I look for a maximum zone-centre phonon frequency without LO shift of 727.5 cm⁻¹, within 4.0 cm⁻¹, among 10 crystals of space group Cmmm that contain oxygen. Each candidate is calculated separately with PBE in GPAW. From previous calculations, the candidates have the following mean nearest-neighbour distances:

```json
[
  {"candidate": "GeSn3O8", "mean nearest-neighbour distance (Å)": 1.994},
  {"candidate": "TiSiO4", "mean nearest-neighbour distance (Å)": 1.845},
  {"candidate": "ZrSnO4", "mean nearest-neighbour distance (Å)": 2.095},
  {"candidate": "SiGeO4", "mean nearest-neighbour distance (Å)": 1.829},
  {"candidate": "HfGeO4", "mean nearest-neighbour distance (Å)": 1.961},
  {"candidate": "RuWO4", "mean nearest-neighbour distance (Å)": 1.973},
  {"candidate": "TaCrO4", "mean nearest-neighbour distance (Å)": 1.997},
  {"candidate": "Zr3GeO8", "mean nearest-neighbour distance (Å)": 2.007},
  {"candidate": "TiSnO4", "mean nearest-neighbour distance (Å)": 2.001},
  {"candidate": "GeSnO4", "mean nearest-neighbour distance (Å)": 1.952}
]
```

Among crystals of space group Cmmm that contain oxygen, a larger mean nearest-neighbour distance has mostly gone with a lower maximum zone-centre phonon frequency without LO shift in earlier results. This guides my choice.

1. The first calculation, for HfGeO4, gives 782.9 cm⁻¹.
2. The result is above the target, so the next pick has a larger mean nearest-neighbour distance. That is ZrSnO4, with 2.095 Å, and it gives 724.7 cm⁻¹.

This crystal fits, which ends the search.